How biaxial strain in the (10-10) plane controls the minimum direct gap of AlInAsP (R3m)

At what biaxial strain in the (10-10) plane does the minimum direct gap of AlInAsP (R3m) reach 0.575 eV, within 0.020 eV? Calculations with PBEsol in VASP 6.6.1 answer this. Only a limited set of settings is available. It consists of -2, -1, 0, +1 and +2 %.

Run one is at 0 %. It yields 0.746 eV. Too high, then. With one run, the direction is not yet clear. We try -1 % next and get 0.777 eV. The change went the wrong way. So the next run is at +1 %. The result is 0.580 eV. The result matches 0.575 eV within the tolerance. We stop here.